**Screening point defects in crystals that contain tellurium for a target defect formation energy**

This study searches among 9 point defects in crystals that contain tellurium for one with a defect formation energy of 2.9 eV, to within 0.1 eV, calculating candidates one by one with PBE in VASP.

The table below gives the maximum shift of a host atom of each candidate, taken from earlier calculations.

```
candidate    crystal structure                                                       defect  max. shift of a host atom (Å)
BiSbTe2Se                    –  Se vacancy (next to 2 Bi and 4 Sb), sheet, cell of 19 atoms                            0.2
ZnCd4Te3S2                 R3m   S-on-Te antisite (next to 3 Cd and 1 Zn), cell of 30 atoms                            0.3
Cd4TeSe3                  P3m1                   Se vacancy (site 1 of 3), cell of 31 atoms                            0.8
Zn2TeS                     R3m                          Zn-on-Te antisite, cell of 28 atoms                            0.4
LaCuTeO                 P4/nmm                                 Cu vacancy, cell of 31 atoms                            0.1
HgCdTe2                    R3m                          Te-on-Cd antisite, cell of 28 atoms                            0.3
Mg2Cd2TeSe3               Pmm2                          Cd-on-Te antisite, cell of 32 atoms                            0.9
Zn2Cd2Te3Se               Pmm2                          Te-on-Se antisite, cell of 32 atoms                            0.1
Bi3SbTe6                     –            Te vacancy (site 4 of 6), sheet, cell of 19 atoms                            0.3
```

The search is guided by a trend seen in earlier results for point defects in crystals that contain tellurium, where a larger maximum shift of a host atom mostly comes with a higher defect formation energy.

The search starts with the Te-on-Cd antisite in HgCdTe2. Its calculated defect formation energy is 2.1 eV.

To raise the value toward the target, we move to a larger maximum shift of a host atom with the Zn-on-Te antisite in Zn2TeS, whose maximum shift of a host atom is 0.4 Å. Its result is 2.6 eV.

As the result falls short of the target, we turn to a crystal with a larger maximum shift of a host atom, namely the Se vacancy in Cd4TeSe3 (0.8 Å), which yields 2.7 eV.

The result lies below the target, so the next choice is the Cd-on-Te antisite in Mg2Cd2TeSe3, with a larger maximum shift of a host atom of 0.9 Å. This gives 2.8 eV.

That value is close enough to the target of 2.9 eV, so this crystal is the one sought.